**Search over biaxial strain in its plane for a target minimum direct gap of Ge4Te3S (single layer)**

The question here is at which biaxial strain in its plane the minimum direct gap of Ge4Te3S (single layer) comes within 0.007 eV of 1.045 eV. I answered it with MS2 calculations in VASP. For the structures I relied on a prior relaxation with PBE. Only the settings 0, +0.8, +1.6 and +2.4 % are open to calculation here.

The first run, at +1.6 %, gives 1.109 eV.

Since the result is too high and one run cannot show the direction, I ran a second calculation at 0 %. The result is 1.002 eV.

A straight line through the last two runs reaches the target at about +0.64 %. The nearest setting available is +0.8 %, which gives 1.049 eV.

That result lies close enough to the target of 1.045 eV, and the search stops after three runs.